Using AM05 in Quantum ESPRESSO, I searched for the share of Ru replaced by Co that gives AlRu (CsCl type) a volume per atom of 12.6 Å³, within 0.1 Å³. I can give results for 0, 33.3, 66.7 and 100 % only, since these are the settings at which runs are possible.

Starting at 66.7 %, I get 11.9 Å³.

As the value is too low and one run leaves the direction open, my second run is at 33.3 %, with 12.6 Å³. This result is within the tolerance, which ends the search after two runs.